Search for the strain along [0001] under uniaxial stress that sets the band gap of Sc2AlN3 (P-3m1)

This section searches for the strain along [0001] under uniaxial stress that gives Sc2AlN3 (P-3m1) a band gap of 0.359 eV, with a tolerance of 0.008 eV. All runs use PBEsol, as implemented in FLEUR. Calculations are available only at -1.6, -0.8, 0, +0.8 and +1.6 %.

The search begins at -1.6 %, with a result of 0.208 eV. Settings on only one side remain after the first run, at an extreme setting, returned a value that is too low. Running 0 % next gives 0.288 eV. Drawing a straight line through the last two results gives about +1.42 % for the target. We use +1.6 %, the nearest available setting, and obtain 0.364 eV. The result lies within the tolerance, so the search stops here.